At which biaxial strain in the (001) plane does the density of KCdSb (P4/nmm) come to 4.79 g/cm³, within 0.01 g/cm³? This was answered with PBEsol calculations in GPAW. Runs were possible only at 0, +1, +2 and +3 %.

At 0 %, the first run gave 4.90 g/cm³. The value so far was too high. Since stretching a crystal usually lowers its density, the next run used +2 %, which gave 4.79 g/cm³. The run at +2 % gave 4.79 g/cm³, which met the target of 4.79 g/cm³. In total, two runs were made.